Among 10 crystals of space group Cmmm that contain platinum, the target is a degree of spin polarisation near the Fermi level of 60.00 % to within 2.00 %. Calculations use PBEsol in VASP and treat one candidate at a time.

Values of volume per atom from earlier calculations are available for all candidates and are shown in the following table.

```
candidate,volume per atom (Å³)
MnNi2Pt3Ru2,13.12
Ni2PdPt,12.70
CoNi2Pt,11.77
MnFePdPt,13.78
Mn3Ni2Pt,12.80
MnNi2Pd2Pt3,13.56
Fe2Ni5Pt,11.30
TiPt2,14.89
MnPt5,14.69
Co2NiPt,11.77
```

Earlier results for crystals of space group Cmmm that contain platinum show that those with a larger volume per atom mostly have a lower degree of spin polarisation near the Fermi level. This guides the choice of candidates.

We start with MnPt5: 23.02 %. Too low. Next is Mn3Ni2Pt, whose volume per atom is smaller at 12.80 Å³. Result: 33.28 %. That is too low, so a crystal with a smaller volume per atom comes next: CoNi2Pt, with a volume per atom of 11.77 Å³. It gives 68.82 %. Too high. Next is Ni2PdPt, whose volume per atom is larger at 12.70 Å³. Result: 60.05 %. This is the crystal the search was looking for.